**Pressure as a handle on the lattice parameter c of Si3GeSnC3 (P3m1)**

We look for the pressure at which Si3GeSnC3 (P3m1) has a lattice parameter c of 11.42 Å, within 0.01 Å, using PBEsol in GPAW. The set of possible settings is limited to 0, 3, 6, 9 and 12 GPa.

Our first run is at 0 GPa. It yields 11.48 Å. The value so far is too high. Since pressure usually shortens the lattice parameters, the next run uses 6 GPa, which gives 11.36 Å.

A straight line through the two latest results hits the target at about 3.0 GPa. The closest setting is 3 GPa, with a result of 11.42 Å. This meets the target of 11.42 Å within the tolerance, so no further runs are needed. In total the search took three runs.